In this exercise we ask at which biaxial strain in its plane the band gap of WS2 (single layer) reaches 1.98 eV, within 0.02 eV. We answer the question with r2SCAN calculations in VASP. For this task, the runs have been set up at -1, -0.5, 0, +0.5 and +1 % and at no other settings.

We begin with a run at +0.5 %, which gives 1.77 eV.

The value lies below the target. Since one run does not show the direction, we try +1 % next, which gives 1.64 eV.

Fitting a straight line through the last two runs, we expect the target at about -0.31 %, so the next run is at -0.5 %, the nearest possible setting. It gives 1.99 eV.

That is close enough to the target of 1.98 eV, and the search stops after three runs.